Here's the question: at which biaxial strain in the (0001) plane does the mean nearest-neighbour distance of AlGa3InP5 (R3m) reach 2.3986 Å, to within 0.0004 Å? We answer it with PET-OMat-S calculations in UPET. Our options for the calculation are 0, +0.75, +1.5 and +2.25 %. Any answer has to be one of these.

At +1.5 %, the first calculation comes out at 2.4013 Å. So far the result is too high. We know that stretching a crystal usually moves its atoms apart. That points us to 0 %, which comes out at 2.3955 Å. From a linear estimate based on the last two runs, the target should be near +0.80 %, so the next run is at +0.75 %, the nearest available, giving 2.3984 Å. Close enough to 2.3986 Å, and the search ends after three runs.

All the runs just described are collected below, in the order they were carried out.

| strain (%) | mean nearest-neighbour distance (Å) |
|---|---|
| 1.5 | 2.4013 |
| 0 | 2.3955 |
| 0.75 | 2.3984 |